Finding the biaxial strain in the (010) plane at which Al6Ni5Pd (C2/m) reaches a target in-plane stress

Finding the biaxial strain in the (010) plane at which the in-plane stress of Al6Ni5Pd (C2/m) is −1.04 GPa, within 0.10 GPa, took several SevenNet-l3i5 calculations in SevenNet, which I describe below. Bear in mind that the calculations can be set up at -1.5, -0.75, +0.75 and +1.5 % and at no other settings.

I started at +0.75 % and got 0.63 GPa. The value so far was too high, and since more stretching needs more tensile stress, the next setting had to lie on the side that corrects this. I chose −1.5 %, which gave −0.99 GPa. Since this lies within the tolerance, the search was complete after two runs.